# Finding a crystal with a set Fermi velocity among crystals of the Cu3Au type

For 9 crystals of the Cu3Au type, PBEsol calculations in SIESTA 5.4.2 determine the Fermi velocity one crystal at a time until one matches 2.790 ×10⁵ m/s within 0.200 ×10⁵ m/s.

Earlier calculations give the volume per atom of each candidate, listed below.

| candidate | volume per atom (Å³) |
|---|---|
| HfPd3 | 15.405 |
| LaIn3 | 26.157 |
| LaTl3 | 27.871 |
| InPt3 | 16.009 |
| Ag3Au | 16.855 |
| InPd3 | 15.740 |
| InNi3 | 12.615 |
| Fe3Sn | 13.305 |
| LiAu3 | 15.907 |

Earlier results for crystals of the Cu3Au type show that those with a larger volume per atom mostly have a higher Fermi velocity. This guides the choice among the candidates.

For InPt3, the first candidate, the calculation yields 3.843 ×10⁵ m/s. The result exceeds the target. We pick Fe3Sn, with a smaller volume per atom of 13.305 Å³, and obtain 2.889 ×10⁵ m/s. This crystal meets the target, and the search ends.